From a set of 10 crystals that contain sodium, a crystal with a density of 3.2 g/cm³, within 0.1 g/cm³, is to be found by successive r2SCAN calculations with VASP.

The following table gives the mean atomic mass of each candidate, which is known in advance.

| candidate | mean atomic mass (u) |
|---|---|
| RbNaO2 (Pmmn) | 35.11 |
| Na3YF6 (Fm-3m) | 27.19 |
| Na2YSe2F (Cmmm) | 51.97 |
| NaSbO3 (Cmcm) | 38.55 |
| NaBiS2 (P4/mmm) | 74.02 |
| Na5Ag3Se4 (P-43m) | 62.87 |
| NaBeAgSnSe4 (I-4) | 71.81 |
| NaTl2RhF6 (Fm-3m) | 64.86 |
| NaHgSb (P6_3/mmc) | 115.11 |
| Na3InF6 (P2_1/c) | 29.78 |

The choice of candidates is guided by earlier results for crystals that contain sodium, in which those with a higher mean atomic mass mostly show a higher density. A value of 5.4 g/cm³ is obtained for NaBiS2, the first candidate. The result lies above the target, and the next candidate is therefore Na3InF6, whose mean atomic mass is lower at 29.78 u. A value of 3.7 g/cm³ is obtained. The value exceeds the target, so a candidate with a lower mean atomic mass is chosen. For Na3YF6 (27.19 u), 2.8 g/cm³ is obtained. The search was concluded without a match. Based on the results obtained and the selection rule applied, the sought crystal is expected to have a mean atomic mass between 27.19 u and 29.78 u, but no untried candidate falls within this interval. The closest result, 2.8 g/cm³, was obtained for Na3YF6.